Using PBEsol in SIESTA, I calculate the work function of 12 films that contain oxygen one at a time until one reaches 5.583 eV within 0.100 eV. From earlier calculations I already have the mean nearest-neighbour distance for every candidate:

\begin{tabular}{lrrr}
\hline
candidate & crystal structure & film & mean nearest-neighbour distance (Å) \\
\hline
MgCu2O3(010) & Pmmn & 18.7 Å & 1.96 \\
CrO2(100) & – & 9 Å, O at the surface & 1.83 \\
Sr2CuO3(010) & Immm & 6.0 Å & 2.11 \\
LiTiO2(110) & P4/mmm & 4.2 Å & 1.98 \\
Li2CuO2(010) & Immm & 3.7 Å & 1.90 \\
Sr2CuO4(001) & I4/mmm & 12.2 Å & 2.09 \\
WO2(100) & rutile & 10.0 Å & 1.93 \\
MgZn3O4(010) & Amm2 & 3.9 Å & 1.92 \\
Sr2CrO4(001) & I4/mmm & 6.4 Å & 2.11 \\
Cr2SO3(100) & – & 9 Å, S at the surface & 1.89 \\
FeNiCuO3(001) & – & 13 Å, Cu at the surface & 2.02 \\
Ba2CuO3(010) & Immm & 6.2 Å & 2.16 \\
\hline
\end{tabular}

For films that contain oxygen, earlier results link a larger mean nearest-neighbour distance to a lower value of work function in most cases. I pick candidates with this in mind.

I start with Li2CuO2(010), which gives 2.844 eV. That is too low, so I take a crystal with a smaller mean nearest-neighbour distance next: CrO2(100), whose mean nearest-neighbour distance is 1.83 Å. It gives 5.850 eV. That is too high, so I take a crystal with a larger mean nearest-neighbour distance next: Cr2SO3(100), whose mean nearest-neighbour distance is 1.89 Å. It gives 5.610 eV. This is the crystal I was looking for, so the search ends here.